Target: band gap of 1.923 eV for In2Ge2O7 (C2/m), within 0.030 eV. Setting to vary: pressure. Calculations with PBE+D3 in VASP. Structures were relaxed beforehand with a different method, PBE. The available settings are 0, 3, 6 and 12 GPa. Nothing in between can be run.

At 6 GPa the value is 2.076 eV. Over the target. A second setting is needed, 3 GPa. Result is 1.921 eV. Target met. 3 GPa gives 1.921 eV. Total: two runs.